The lattice parameter a of GeSb2S4 (R3m) as a function of pressure: locating the target

We want the pressure at which the lattice parameter a of GeSb2S4 (R3m) comes to 3.7507 Å, give or take 0.0040 Å, and we are finding it with r2SCAN+rVV10 in the unnamed plane-wave code. The available settings are 0, 1.5, 3 and 6 GPa, and nothing in between can be run.

First up is the run at 0 GPa, which gives 3.8357 Å. So far the result is too high. Since pressure usually shortens the lattice parameters, we moved to 1.5 GPa next, and that gave 3.8132 Å. Drawing a straight line through the last two results puts the target near 5.7 GPa. We ran the closest available setting, 6 GPa, and got 3.7479 Å. With that inside the tolerance, we can stop. The search used three runs altogether.